Target: a shear modulus of 31.9 GPa, within 5.0 GPa, among 14 crystals of three elements. Each candidate is calculated separately with PBEsol in GPAW 26.7.0. Earlier calculations give the following values of the mean nearest-neighbour distance for the candidates.

| candidate | structure | mean nearest-neighbour distance (Å) |
|---|---|---|
| Al3Sb2As | Cmcm | 2.695 |
| SrCuH3 | cubic perovskite | 2.009 |
| NaSrSb | P-62m | 3.227 |
| VAlFe2 | Heusler | 2.450 |
| TiNiSi | half-Heusler | 2.390 |
| Mg4GeSn | P4/mmm | 2.814 |
| ZrNbC2 | P4/mmm | 2.265 |
| KAlSi | half-Heusler | 2.882 |
| CdPtS2 | P4/mmm | 2.575 |
| GaAgTe2 | I-42d | 2.662 |
| MgGeAs2 | I-42d | 2.484 |
| AlGa2Sb3 | Imm2 | 2.648 |
| ZnCdO2 | P-4m2 | 2.031 |
| Hf2N2O | I4/mmm | 2.023 |

Among crystals of three elements, a larger mean nearest-neighbour distance mostly goes with a lower shear modulus, according to earlier results. The choice of the next candidate follows this trend.

1. Run 1: GaAgTe2, shear modulus 18.5 GPa.
2. Since the result falls short of the target, the search turns to CdPtS2, whose mean nearest-neighbour distance is smaller, at 2.575 Å. Its result is 39.6 GPa.
3. Linear estimate from the last two points: target at a mean nearest-neighbour distance of about 2.607 Å. Closest remaining candidate: AlGa2Sb3, at 2.648 Å. Result: 30.6 GPa.

This meets the target within the tolerance, and the search among the crystals ends here.